**Matching a wanted density within crystals that contain magnesium**

The aim here is to find, among 10 crystals that contain magnesium, one with a density of 6.962 g/cm³ to within 0.200 g/cm³. Each candidate gets its own PBEsol calculation in VASP, one after the other.

Below is the mean atomic mass for every candidate, known before the search starts.

| candidate | structure | mean atomic mass (u) |
|---|---|---|
| Mg4Si3GeN8 | P1 | 22.89 |
| LiMgAlF6 | P312 | 19.14 |
| MgGe2O5 | P-1 | 31.20 |
| MgAlIr2 | Heusler | 108.93 |
| Mg6Te5Se | Cm | 71.90 |
| LaMg2TaN4 | I-4m2 | 53.06 |
| MgHgTe2 | P3m1 | 120.02 |
| Ca3MgOF6 | Pmn2_1 | 24.96 |
| LiMg2 | P-62m | 18.52 |
| MgAuSn | half-Heusler | 113.33 |

Previous calculations on crystals that contain magnesium show a pattern: where the mean atomic mass is higher, the density is mostly higher as well. This steers our choice. Starting with MgAuSn, we get a density of 8.550 g/cm³. To bring the value down to the target, we chose a crystal with a lower mean atomic mass, namely MgAlIr2 at 108.93 u. The result is 13.065 g/cm³. With MgAlIr2, the value went the wrong way. So the mean atomic mass is only part of the picture, and we continue. To bring the value down to the target, we chose a crystal with a lower mean atomic mass, namely MgGe2O5 at 31.20 u. The result is 5.093 g/cm³. Drawing a straight line through the two latest results, the target should sit at a mean atomic mass of roughly 49.42 u. Among those left, LaMg2TaN4 is nearest at 53.06 u. Its result is 6.958 g/cm³. This is the one we were looking for, found after four runs.